## Which of the crystals of four elements has the wanted minimum direct gap

Which of 12 crystals of four elements has a minimum direct gap of 2.212 eV, within 0.100 eV? To find out, I calculated the minimum direct gap with TASK in GPAW 26.7.0 for one candidate after another. I took the crystal structures as relaxed with PBEsol and did not relax them again.

The mean atomic mass of each candidate was already known. I list it below.

```
candidate   structure  mean atomic mass (u)
MgHgTeSe         Pmm2                 107.9
Rb2CuSbCl6      P-3m1                  56.9
KLiMgTe2        I-4m2                  65.1
Mg2HfTiO6       Fm-3m                  37.1
Zr2HfTiSe8       Amm2                  86.7
Ba2ZrSnO6      P4/mmm                  58.1
ScGaCu2O4       P-3m1                  38.2
Zn4Te2SeS        Amm2                  78.5
ZrHf2TiSe8      I-42m                  94.0
RbLiTa2O6       Fm-3m                  55.0
BaSn2PbO6        Imm2                  67.8
BaSrTi2O6         R3m                  41.7
```

For crystals of four elements, the earlier data suggest a pattern: the mean atomic mass and the minimum direct gap mostly move in opposite directions. So when I needed a smaller minimum direct gap, I looked at candidates with a higher mean atomic mass.

First I calculated Zr2HfTiSe8 and got 1.068 eV.

The value lies below the target, so I went on to Ba2ZrSnO6, whose mean atomic mass is lower (58.1 u). It gave 3.990 eV.

A straight line through the last two results puts the target at a mean atomic mass of about 75.5 u. Of the candidates left, Zn4Te2SeS comes nearest with 78.5 u, and it gave 2.255 eV.

With this result within the tolerance, the search is over after three runs, and this is the crystal I was after.